How the pressure can bring FeSbO2F2 (C2/c) to a wanted lattice parameter b

This part of the report searches for the pressure that gives FeSbO2F2 (C2/c) a lattice parameter b of 4.910 Å, within 0.008 Å, based on calculations with PET-OMat-S in UPET. Only the settings 0, 2, 4, 6 and 8 GPa were available for the runs.

At 6 GPa, the first calculation gives 4.929 Å. It is known that pressure usually shortens the lattice parameters. As the current value was too high, this pointed towards 8 GPa, and that run returned 4.887 Å. Neither 6 GPa nor 8 GPa meets the tolerance, although the target of 4.910 Å lies between their results and the two settings are neighbours. The closest result is 4.929 Å, from 6 GPa. Drawing a straight line between both results gives about 6.9 GPa for the target.